Locating a crystal of required ionisation energy among sheets that contain indium

Which of 10 sheets that contain indium has an ionisation energy of 5.626 eV, within 0.080 eV? The ionisation energy is calculated with HSE06 in VASP, one candidate at a time. Before these calculations, the structures had been relaxed with a different method, PBE+D3(BJ). The table below gives the band gap of every candidate, taken from earlier calculations.

```
candidate                     form  band gap (eV)
InS                       4 layers           1.94
InClO                 single layer           4.14
Ga5InTe6                  2 layers           1.82
GaInSeS                   2 layers           2.04
InTe       turned 180°, Te over Te           1.86
InBiTeSe2             single layer           0.96
InSe       turned 180°, Se over In           1.82
InAgI4                    2 layers           1.46
InAgCl4               single layer           3.51
GaInTe2               single layer           2.19
```

The choice is guided by a trend seen in earlier results for sheets that contain indium: where the band gap is larger, the ionisation energy is mostly higher. The first candidate is GaInTe2. Its ionisation energy comes out as 5.797 eV. Since the value exceeds the target, we turn to a crystal with a smaller band gap, GaInSeS (2.04 eV). Its result is 6.344 eV. With GaInSeS, the value went in the wrong direction. The band gap evidently does not decide the result on its own, and the search goes on. A candidate with a smaller band gap should bring the value down. The next one is InAgI4, whose band gap is 1.46 eV, and it gives 6.274 eV. This is too high, so a crystal with a smaller band gap is taken next: InBiTeSe2, with 0.96 eV. It gives 5.675 eV. With a result this close to 5.626 eV, this crystal is the one looked for, and the search is complete.